# Locating a target mean nearest-neighbour distance among crystals of space group P6_3/mmc

A crystal with a mean nearest-neighbour distance of 2.78 Å, within 0.04 Å, was searched for among 13 crystals of space group P6_3/mmc. To this end, the mean nearest-neighbour distance was computed with Quantum ESPRESSO, using PBE, for one candidate at a time.

Values of the mean atomic mass, available for all candidates beforehand, are collected below.

```
candidate  mean atomic mass (u)
Ti2Ga                     55.15
TaC                       96.48
CaS                       36.07
Ta2Sb                    161.22
Nb2GaC                    66.89
YTiO3                     36.95
Sn                       118.71
NaBeAs                    35.64
BaVSe3                    85.04
CsHgSb                   151.75
AlP                       28.98
YMnO3                     38.37
KHgSb                    120.48
```

Earlier results for crystals of space group P6_3/mmc show that those with a higher mean atomic mass mostly have a larger mean nearest-neighbour distance. This trend was used to guide the choice of candidates. A value of 2.36 Å was obtained for the first candidate, AlP. Since the value fell short of the target, BaVSe3, with a higher mean atomic mass of 85.04 u, was calculated next, yielding 2.71 Å. Fitting a straight line to the last two results pointed to a mean atomic mass of about 96.25 u. Next was TaC, with 96.48 u, the nearest available. Result: 2.14 Å. Contrary to expectation, the value obtained for TaC lies further from the target, showing that the mean atomic mass alone does not govern the outcome. The search was continued. A crystal with a higher mean atomic mass was required, since the result was too low. For Ta2Sb, with 161.22 u, the calculation yielded 2.81 Å. With this value, the crystal sought was found, and no further candidates were examined.